We look for a crystal with a minimum direct gap of 3.64 eV, within 0.10 eV, among 9 films that contain silicon, calculating one candidate after another with PBEsol in VASP 6.6.1.

For each candidate, the mean nearest-neighbour distance has already been calculated. Those values are as follows.

| candidate | crystal structure | film | mean nearest-neighbour distance (Å) |
|---|---|---|---|
| MgSiN2(110) | I-42d | 8.2 Å | 1.792 |
| SiO2(0001) | P3_121 | 7.3 Å | 1.588 |
| SiS2(110) | I-42d | 11.4 Å | 2.093 |
| MgSiAs2(110) | I-42d | 12.6 Å | 2.397 |
| NbSiC2(11-20) | P6_3mc | 6.4 Å | 1.878 |
| CaLi2SiO4(100) | I-42m | 10.1 Å | 1.794 |
| AlSiP3(001) | Pnma | 6.1 Å | 2.267 |
| Cd2Si2AsP3(11-20) | – | 8 Å, As at the surface | 2.298 |
| Zn5Si5C5S3O2(11-20) | – | 8 Å, O at the surface | 1.920 |

The choice is guided by what earlier results show for films that contain silicon: those with a larger mean nearest-neighbour distance mostly have a smaller minimum direct gap.

We start with MgSiAs2(110), which gives 0.96 eV.

That is too low, so the next candidate should have a smaller mean nearest-neighbour distance: NbSiC2(11-20), with 1.878 Å. It gives 0.58 eV.

Here the rule of thumb fails: the value for NbSiC2(11-20) moves away from the target, so the mean nearest-neighbour distance cannot be all that matters. The search carries on. To bring the value up, the next choice has a smaller mean nearest-neighbour distance: SiO2(0001), at 1.588 Å, giving 3.61 eV.

That settles it: this is the crystal that meets the target of 3.64 eV.